For TiMnO3 (R3c), the aim is a minimum direct gap of 1.286 eV, within 0.020 eV. The question is what biaxial strain in the (0001) plane gets there, and PBE calculations in VASP 6.6.1 answer it. Not every setting is open to calculation. Runs can be carried out at -3, -1.5, 0, +1.5 and +3 % only.

To begin with, a calculation at 0 % yields 1.091 eV.

This lies below the target. A second run at -3 % is needed to find the direction, and it gives 0.843 eV.

The last two points, joined by a straight line, suggest about +2.4 %. Taking the nearest setting, +3 %, the result is 1.290 eV.

At +3 %, with 1.290 eV, the target of 1.286 eV is reached within the tolerance.